## Locating the pressure at which ScZrNi3Ru3 (P-4m2) attains a given lattice parameter c

At what pressure does the lattice parameter c of ScZrNi3Ru3 (P-4m2) reach 7.375 Å, within 0.004 Å? We answer this with PBEsol calculations in GPAW. Runs are limited to 0, 2.5, 5 and 7.5 GPa, and no intermediate settings are available.

Starting at 0 GPa, we obtain 7.408 Å. So far the value is too high. It is known that pressure usually shortens the lattice parameters. The search therefore moves to 5 GPa, which gives 7.350 Å.

A straight line through the last two runs reaches the target at about 2.8 GPa. The nearest available setting is 2.5 GPa, which gives 7.378 Å. This agrees with the target of 7.375 Å within the tolerance, and the search ends after three runs.